A target formation energy among crystals of space group Imm2

Using PBEsol in the unnamed code, the formation energy is calculated candidate by candidate until one of the 12 crystals of space group Imm2 comes within 0.040 eV/atom of -0.217 eV/atom. For each candidate, the volume per atom is already known from earlier calculations:

<table>
<tr><th>candidate</th><th>volume per atom (Å³)</th></tr>
<tr><td>ZnCdHgTe3</td><td>32.07</td></tr>
<tr><td>GaIn4Bi2P3</td><td>28.77</td></tr>
<tr><td>GeSb2Te2S2</td><td>27.29</td></tr>
<tr><td>TaNbVWO8</td><td>10.93</td></tr>
<tr><td>TiTaVC3</td><td>9.91</td></tr>
<tr><td>Al3In2P5</td><td>22.26</td></tr>
<tr><td>CsRbO2</td><td>23.54</td></tr>
<tr><td>Ga2InSbAs2</td><td>26.28</td></tr>
<tr><td>GaIn2P3</td><td>23.51</td></tr>
<tr><td>GaIn4As2P3</td><td>25.35</td></tr>
<tr><td>TaWN2</td><td>10.33</td></tr>
<tr><td>In5AsP3N</td><td>23.55</td></tr>
</table>

Guided by earlier results for crystals of space group Imm2, the search assumes that a larger volume per atom mostly means a higher formation energy.

First in line is Al3In2P5, with a formation energy of -0.420 eV/atom.

Too low. The search turns to GaIn4As2P3, whose volume per atom of 25.35 Å³ is larger, and finds -0.218 eV/atom.

The search ends here, since this crystal meets the target of -0.217 eV/atom.